**Matching a required elastic constant C11 among crystals of four elements**

Calculations with Stillinger-Weber in LAMMPS 22 Jul 2025, made for one candidate at a time, are to find which of 12 crystals of four elements has an elastic constant C11 of 73 GPa, within 3 GPa.

Earlier calculations give the volume per atom of each candidate, as listed below.

| candidate | structure | volume per atom (Å³) |
|---|---|---|
| Zn3CdSe3S | R3m | 23.24 |
| Zn4Hg2SeS5 | P3m1 | 21.83 |
| ZnHg7Te5Se3 | R3m | 30.85 |
| Zn2Cd4Se3S3 | P3m1 | 24.52 |
| Zn6TeSe4S | P3m1 | 23.42 |
| Zn2Cd5Se6S | R3m | 25.75 |
| Zn2Cd3TeS4 | I-4m2 | 24.21 |
| Cd5HgSe4S2 | P3m1 | 26.78 |
| ZnCd2HgTe4 | P-4m2 | 32.41 |
| Cd4Te2SeS | P3m1 | 29.93 |
| ZnHg4Te4Se | I-4 | 31.43 |
| Zn2Cd4TeS5 | P3m1 | 24.51 |

Since earlier results for crystals of four elements mostly pair a larger volume per atom with a lower elastic constant C11, the candidates are chosen accordingly.

The calculation for the first candidate, Zn2Cd4Se3S3, yields 116 GPa.

To bring the value down, a crystal with a larger volume per atom is needed. ZnHg7Te5Se3, with 30.85 Å³, gives 72 GPa.

With this result the search is complete after two runs, and this crystal is the one sought.